Among 15 crystals of space group P-4m2, the one with a maximum zone-centre phonon frequency without LO shift of 281 cm⁻¹, within 10 cm⁻¹, was sought by calculating one candidate after another with PBE in the unnamed code.

Previous calculations supply the bulk modulus for all candidates, listed in the table that follows.

\begin{tabular}{lr}
\hline
candidate & bulk modulus (GPa) \\
\hline
MgZn2HgTe4 & 38.25 \\
ZnHgTeS & 46.49 \\
MnHgS2 & 55.66 \\
GePb2C & 48.56 \\
InBSb2 & 55.07 \\
AlGaBi2 & 36.95 \\
CdHgTeS & 41.57 \\
TaSiC2 & 192.91 \\
TiAl2GaSb4 & 46.55 \\
InBAsP & 83.01 \\
CuHgTeS & 52.00 \\
GaAlAs2 & 64.17 \\
Al2PN & 118.19 \\
GaInAs2 & 53.68 \\
GeSn2C & 68.61 \\
\hline
\end{tabular}

Among crystals of space group P-4m2, a higher bulk modulus has mostly gone along with a higher maximum zone-centre phonon frequency without LO shift in earlier results, which served as a guide in this search.

The search begins with Al2PN, which gives a maximum zone-centre phonon frequency without LO shift of 508 cm⁻¹. To bring the value down, the search moves to a lower bulk modulus and takes GaInAs2 (53.68 GPa), which gives 229 cm⁻¹. A straight line through the last two results puts the target at a bulk modulus of about 65.70 GPa. Of the candidates left, GaAlAs2 comes nearest, at 64.17 GPa, and it gives 358 cm⁻¹. A linear estimate from the two latest results places the target near a bulk modulus of 57.91 GPa, so MnHgS2, whose bulk modulus of 55.66 GPa is the closest among those remaining, is next. It gives 273 cm⁻¹. This is the crystal the search was looking for, so no further candidates were examined.